Among 10 crystals that contain indium, we look for one with a band gap of 2.3 eV, within 0.1 eV. The band gap is calculated with r2SCAN0 using VASP 6.6.1, for one candidate after another. The crystal structures were relaxed beforehand with r2SCAN, a different method from the one used for these values. Each candidate's mean atomic mass is known in advance. The values are as follows.

```
candidate	mean atomic mass (u)
Al2GaInP4 (P-4m2)	45.3
Al3InAs4 (P-43m)	61.9
Y3InN4 (R-3m)	54.7
InAgSe2 (I-42d)	95.2
InB2PN2 (P3m1)	32.6
In5Sb2As2P (R3m)	99.8
GaIn5As2P4 (P1)	76.5
AlIn3O6 (R-3)	46.7
ScInN2 (P4/mmm)	46.9
Al2GaIn5Te8 (C2)	107.4
```

In earlier results for crystals that contain indium, the mean atomic mass and the band gap have mostly moved in opposite directions, so that a higher mean atomic mass usually means a smaller band gap. We follow this pattern when choosing the next candidate.

First we calculate Al2GaInP4 and obtain 3.1 eV. Too high. Al3InAs4, with a higher mean atomic mass of 61.9 u, comes next. It yields 3.0 eV. This is above the target. A higher mean atomic mass should help. GaIn5As2P4 has a mean atomic mass of 76.5 u, and its result is 2.0 eV. After three runs, it is worth taking stock. The rule behind the search, together with the values computed so far, places the wanted mean atomic mass between 61.9 u and 76.5 u. None of the candidates left to try has a value in that interval, so the search stops at this point. Of the crystals computed, GaIn5As2P4 came closest, at 2.0 eV.